For EuCO3 (R3m), we search for the pressure at which the lattice parameter c equals 7.52 Å within 0.06 Å. All runs use PBE in VASP. The set of possible settings consists of 0, 3, 6 and 12 GPa and nothing in between.

At 0 GPa, the first calculation yields 8.64 Å. The current result is too high. We use the fact that pressure usually shortens the lattice parameters and choose 6 GPa as the next setting. This run gives 7.99 Å. A straight line through the last two runs reaches the target at about 10.3 GPa. The nearest available setting, 12 GPa, gives 7.50 Å. With this run the target 7.52 Å is met within the tolerance. The search is complete after three runs.